PBEsol calculations in CP2K 2026.2 are used to find the biaxial strain in the (0001) plane that gives Si3Ge (R3m) a strain normal to the plane of -0.6 %. A result within 0.1 % counts as a match. The choice of setting is limited to -3, -1.5, +1.5 and +3 %.

The search starts at -1.5 %. The result there is 0.7 %. A value that is too high calls for a change of setting. It is known that a crystal that is stretched in a plane usually gets thinner across it. This points to +3 %. With +3 %, the value is -1.2 %.

By a straight line through the last two results, the target lies at about +1.6 %. +1.5 % is the nearest setting that can be used. It gives -0.6 %. That is within the allowed distance from -0.6 %. The search is complete.